AlTl3 (P-6m2), mean nearest-neighbour distance. Want 3.193 Å, within 0.002 Å. Will scan pressure. PBE calculations in GPAW. We can compute at 0, 0.5, 1 and 2 GPa and at no other settings.

Initial setting 0 GPa. Got 3.206 Å. The result is too high. From physics, pressure usually brings the atoms closer together. So the search goes to 1 GPa. It gives 3.183 Å. By a straight line through the last two points, the target lies at about 0.57 GPa. The run at 0.5 GPa, the closest setting available, gives 3.194 Å. Close enough to 3.193 Å. Search done after three runs.